Matching a chosen longitudinal speed of sound within crystals of space group I4/mmm

The question is which of 12 crystals of space group I4/mmm has a longitudinal speed of sound of 6.1 km/s, to within 0.1 km/s. The longitudinal speed of sound is calculated for one candidate at a time with PET-OMat-S in UPET. For guidance, the known mean atomic mass of each candidate:

```
candidate   mean atomic mass (u)
Sc2AlN3                       26
BaCu2S2                       66
Cs5Sr2Bi3                    147
InCo2Ni                       73
Ti2AlAg                       58
LaMnPb2                      152
VCu8                          62
AlCuPd2                       76
Al4Co2CuRu                    49
K3Co2Cl7                      40
NiCuSn                        80
La2FeO4                       57
```

For crystals of space group I4/mmm, earlier data show a lower longitudinal speed of sound mostly accompanying a higher mean atomic mass. That trend informs which candidate comes next. The calculation for LaMnPb2, the first candidate, gives 2.9 km/s. Below target, hence a candidate with a lower mean atomic mass: NiCuSn, with 80 u, giving 4.5 km/s. Since that is too low, Al4Co2CuRu is run next for its lower mean atomic mass (49 u). It gives 6.6 km/s. By a linear estimate the target sits at a mean atomic mass of about 56 u, so the next candidate is La2FeO4, with 57 u, the nearest of those left. Result: 5.2 km/s. Left the search there after four runs. On present results and the search rule, the wanted mean atomic mass lies between 49 u and 57 u, but no candidate left untried comes within those bounds. The nearest miss was Al4Co2CuRu at 6.6 km/s.